**Search over number of layers for a prescribed mean nearest-neighbour distance in Ge2SeS (Pmc2_1)**

The aim is to find the number of layers at which the mean nearest-neighbour distance of Ge2SeS (Pmc2_1) equals 2.483 Å to within 0.001 Å. Calculations were performed with rev-vdW-DF2 in Quantum ESPRESSO. Within this data set, the setting takes the values 1, 2, 3 and 4 layers only.

The search starts at 1 layer, with a result of 2.469 Å. An end setting was used first and its value is too low. Only one side is left to search, and 2 layers comes next, with 2.478 Å.

The target has not yet been reached in this direction. A run further on, at 3 layers, gives 2.483 Å. With this result inside the tolerance, the search is complete. It required three runs.